The task is to find, among 11 crystals that contain arsenic, a crystal whose shear modulus is 36 GPa. A deviation of 1 GPa is allowed. The calculations use r2SCAN in the unnamed code, one crystal after another. The table lists the mean nearest-neighbour distance for each candidate. These values come from earlier calculations.

| candidate | mean nearest-neighbour distance (Å) |
|---|---|
| SnAs (rock salt) | 2.8742 |
| Cd2SiGeAs4 (I-4) | 2.4464 |
| Ga4In2As3P3 (P1) | 2.4211 |
| Ga6SbAs2P3 (C2) | 2.4124 |
| Al2Ga2As3P (Fmm2) | 2.4071 |
| AsNO (I2_12_12_1) | 1.7379 |
| Al5AsP3N (Imm2) | 2.2601 |
| Rb5Ca2As3 (I4/mmm) | 3.3802 |
| In2AsP (R-3m) | 2.7754 |
| Li5MoAs2N (P4/mmm) | 2.2248 |
| AlB2SbAsP (Cm) | 2.1506 |

What do earlier results tell us? For crystals that contain arsenic, the shear modulus is mostly lower when the mean nearest-neighbour distance is larger. We pick candidates with this in mind.

We start with Ga6SbAs2P3. The result is 49 GPa.

The value exceeds the target. Next is In2AsP, with a larger mean nearest-neighbour distance, namely 2.7754 Å. The calculation gives 36 GPa.

The search ends here, since this crystal is the one we looked for.